Task: find, among 13 crystals that contain germanium, a crystal whose formation energy is −0.4723 eV/atom (tolerance 0.0400 eV/atom). Method: PBE, program: CP2K 2026.2, one candidate per run.

Earlier calculations give the volume per atom for each candidate, as listed below.

| candidate | structure | volume per atom (Å³) |
|---|---|---|
| NiPdSiGe | Pmm2 | 14.165 |
| Pd3PtSi2Ge2 | Pm | 16.056 |
| GeSnSb4Te8 | P1 | 35.439 |
| Si3Ge2C | P3m1 | 17.972 |
| Si2Ge3Sn2C | Pmm2 | 22.224 |
| TaNbSiGe | Pmm2 | 16.703 |
| Hf2SiGeO8 | I-4 | 10.187 |
| Ge3P2N2 | Pm | 16.732 |
| Ge2BiSbTe5 | Cm | 33.665 |
| W2MoSiGe5 | C2 | 15.253 |
| CuAgGeTe3 | Cm | 30.587 |
| Sc2Ru2SiGe | Pmn2_1 | 16.625 |
| Ti2TaNi2PdGe3 | Amm2 | 14.846 |

For crystals that contain germanium, earlier results indicate that the formation energy is mostly higher where the volume per atom is larger. The choice of candidates follows this trend. The first candidate is CuAgGeTe3. Its formation energy comes out at −0.0849 eV/atom. To lower the result, Si3Ge2C is taken next, with a smaller volume per atom of 17.972 Å³. It gives 0.3705 eV/atom. Against expectation, Si3Ge2C moved the result away from the target. The volume per atom alone does not determine the outcome. The search goes on. Since the value exceeds the target, we move to a smaller volume per atom and take Hf2SiGeO8, whose volume per atom is 10.187 Å³. The result is −2.8366 eV/atom. From the last two results, a straight line places the target near a volume per atom of 15.926 Å³. Nearest among those left: Pd3PtSi2Ge2 (16.056 Å³). Result: −0.4857 eV/atom. The result is within the tolerance, so this is the crystal that was looked for.